Among 16 crystals that contain indium, we look for one with a band gap of 0.9 eV, within 0.1 eV. Each candidate is calculated in turn, using PBE in Quantum ESPRESSO.

For each candidate the mean atomic mass is known in advance, as shown in the following table.

```json
[
  {"candidate": "GaIn2Sb3", "structure": "Cmc2_1", "mean atomic mass (u)": 111},
  {"candidate": "YAl2InN4", "structure": "P-42m", "mean atomic mass (u)": 39},
  {"candidate": "In2Si2O7", "structure": "Fd-3m", "mean atomic mass (u)": 36},
  {"candidate": "Y2Sc4AlInN8", "structure": "P-1", "mean atomic mass (u)": 38},
  {"candidate": "ScAl2InN4", "structure": "P2/m", "mean atomic mass (u)": 34},
  {"candidate": "Sc3GaInN5", "structure": "R3m", "mean atomic mass (u)": 39},
  {"candidate": "Al2Ga3InSb6", "structure": "Cm", "mean atomic mass (u)": 92},
  {"candidate": "AlGaIn2N4", "structure": "P222_1", "mean atomic mass (u)": 48},
  {"candidate": "In6AsP5", "structure": "Cm", "mean atomic mass (u)": 77},
  {"candidate": "InCu2Sn", "structure": "P-6m2", "mean atomic mass (u)": 90},
  {"candidate": "ScAlInBiO6", "structure": "R3", "mean atomic mass (u)": 49},
  {"candidate": "In2B", "structure": "Pnnm", "mean atomic mass (u)": 80},
  {"candidate": "In2B2SbN3", "structure": "Cm", "mean atomic mass (u)": 52},
  {"candidate": "In7Ag4Sb", "structure": "R3m", "mean atomic mass (u)": 113},
  {"candidate": "In2O3", "structure": "P-3m1", "mean atomic mass (u)": 56},
  {"candidate": "AlIn4P5", "structure": "Imm2", "mean atomic mass (u)": 64}
]
```

For crystals that contain indium, previous results suggest that the band gap is mostly smaller where the mean atomic mass is higher. The choice is guided by this.

The first candidate is ScAl2InN4, with a band gap of 1.9 eV.

The value exceeds the target, so we turn to a crystal with a higher mean atomic mass. For AlIn4P5, at 64 u, the result is 0.8 eV.

The search is therefore over: this crystal meets the requirement.